Our task is to locate the pressure that brings the mean nearest-neighbour distance of Ti (hcp) to 2.817 Å, within 0.002 Å, by means of AM05 calculations in SIESTA. Runs may be carried out at 0, 1.5, 3 and 4.5 GPa, and at no other settings.

The first run, at 1.5 GPa, gives 2.837 Å.

We know from physics that pressure usually brings the atoms closer together. With the present value too high, the appropriate next setting is 3 GPa, and the calculation there gives 2.826 Å.

Drawing a straight line through the two most recent points, we expect the target at roughly 4.2 GPa. The closest setting we can use is 4.5 GPa. It gives 2.816 Å.

The result is within the tolerance, so the target of 2.817 Å is met and no further runs are needed.